This section determines, by PBE calculations in the unnamed plane-wave code, the share of O replaced by S for which the formation energy of Na4SiGeO6 (Cm) is -0.96 eV/atom, within 0.06 eV/atom. Calculations can be carried out only at the following settings: 0, 16.7, 66.7, 83.3 and 100 %.

At 83.3 %, the first run yields -1.12 eV/atom. The value lies below the target. To establish the direction, a second run is made at 66.7 %, with the result -1.34 eV/atom. A linear estimate from the last two runs places the target near 95 %. The closest available setting is 100 %, which gives -0.93 eV/atom. As this is within the tolerance of the target value, no further runs were made. The search required three runs.